Worked exercise: searching crystals of space group Pmmm for a given Debye temperature

Exercise: search 9 crystals of space group Pmmm for a Debye temperature of 791 K. The tolerance is 30 K. We calculate one candidate at a time with MACE-MPA-0+D3(BJ) in MACE.

We already know the mean nearest-neighbour distance for every candidate from earlier calculations. They are collected in the following table.

| candidate | mean nearest-neighbour distance (Å) |
|---|---|
| Si2GeSnO8 | 1.8452 |
| TiSiO4 | 1.8352 |
| SiGeSn2O8 | 1.8903 |
| BaSrHfTiO6 | 2.1686 |
| Cs2Sn2I3Br3 | 3.2028 |
| SiGe2SnO8 | 1.8674 |
| Sc2AlInN4 | 2.1571 |
| CsRbO2 | 2.2120 |
| ScAl2InN4 | 2.1552 |

Earlier results give us a guide for crystals of space group Pmmm. In them, the mean nearest-neighbour distance and the Debye temperature mostly move in opposite directions. So a larger mean nearest-neighbour distance points to a lower Debye temperature.

The first candidate is TiSiO4. Its Debye temperature comes out as 932 K. Too high. Next comes ScAl2InN4, with a larger mean nearest-neighbour distance of 2.1552 Å. It yields 778 K. The result agrees with the target 791 K within the tolerance. The search ends with this crystal after two runs.